### Finding a crystal with a given Young's modulus among crystals that contain boron

Among 13 crystals that contain boron, we look for one with a Young's modulus of 507 GPa ± 20 GPa. Candidates are calculated one by one with PBEsol in VASP 6.6.1. The formation energy of every candidate is known from earlier calculations and listed below.

```
candidate         formation energy (eV/atom)
AlGaBP3 (P3m1)                       -0.2321
Ta2MoB6 (R-3m)                       -0.5774
MgHfB2O6 (R-3)                       -2.9403
B3P2N (Imm2)                         -0.4287
HfTi3B8 (P6/mmm)                     -1.0973
B3BiSbAs (P3m1)                       0.4667
NbB (Cmcm)                           -0.8528
Sc2ZrB6 (R-3m)                       -0.9518
Sc3InB (Pm-3m)                       -0.4134
NbMo2B6 (R-3m)                       -0.5010
B8P7N (P3m1)                         -0.3772
HfTi2B6 (R-3m)                       -1.0888
NiB (Cmcm)                           -0.3029
```

Among crystals that contain boron, a higher formation energy has mostly gone with a lower Young's modulus in earlier results, and the search uses this.

For B3BiSbAs, the first candidate, the calculated Young's modulus is 199 GPa.

This is too low, so the next candidate has a lower formation energy: HfTi2B6, at -1.0888 eV/atom. It gives 587 GPa.

By a linear estimate, the target corresponds to a formation energy of about -0.7681 eV/atom. The next candidate is NbB, nearest at -0.8528 eV/atom, which gives 508 GPa.

This meets the target: NbB gives 508 GPa, found after three runs.